The aim was to find which of 12 cadmium-doped crystals that contain arsenic has a substitution energy of 0.314 eV to within 0.030 eV. Candidates were calculated one after another with UPET at the PET-OMat-S level. The change in volume per atom of each candidate, as known from earlier calculations, is listed in the following table.

```
candidate   crystal structure                      defect  change in volume (%)
AlIn2As2P                P3m1  Cd-doped, cell of 24 atoms                 -0.14
Al3InSb3As                R3m  Cd-doped, cell of 32 atoms                 -0.46
Al2In3As4P                R3m  Cd-doped, cell of 30 atoms                  1.29
In2AsP                   P3m1  Cd-doped, cell of 36 atoms                 -0.16
AlIn2As3                 Imm2  Cd-doped, cell of 30 atoms                  1.40
Ga2AsP                   P3m1  Cd-doped, cell of 36 atoms                  1.14
AlAsN2O                    Cc  Cd-doped, cell of 30 atoms                  3.61
ZnSnAs2                 I-42d  Cd-doped, cell of 32 atoms                  1.53
K2SnAs2S6                 P-3  Cd-doped, cell of 33 atoms                  0.19
GaInAsN                  P3m1  Cd-doped, cell of 36 atoms                  0.03
Ga5As3P2                  R3m  Cd-doped, cell of 30 atoms                  1.35
Ga5InBAs7                 R3m  Cd-doped, cell of 56 atoms                 -0.36
```

For cadmium-doped crystals that contain arsenic, earlier results indicate that the substitution energy is mostly higher when the change in volume per atom is larger. This relation was applied in selecting the candidates.

The calculation for Cd-doped Ga5As3P2, chosen as the first candidate, yielded 0.809 eV.

Since the value exceeded the target, Cd-doped Ga2AsP, with a smaller change in volume per atom of 1.14 %, was calculated next, yielding 1.024 eV.

The value for Cd-doped Ga2AsP runs against the assumed trend and lies further from the target, which shows that more than the change in volume per atom is involved. Further candidates were considered. A crystal with a smaller change in volume per atom was required, since the result was too high. For Cd-doped K2SnAs2S6, with 0.19 %, the calculation yielded 0.835 eV.

A crystal with a smaller change in volume per atom was required, since the result was too high. For Cd-doped In2AsP, with -0.16 %, the calculation yielded 0.493 eV.

Fitting a straight line to the last two results pointed to a change in volume per atom of about -0.34 %. Next was Cd-doped Ga5InBAs7, with -0.36 %, the nearest available. Result: 0.456 eV.

As the value was too high, Cd-doped Al3InSb3As was taken next because of its smaller change in volume per atom of -0.46 %. A value of 0.303 eV was obtained.

Since this result lies within the tolerance, the search was concluded with this crystal.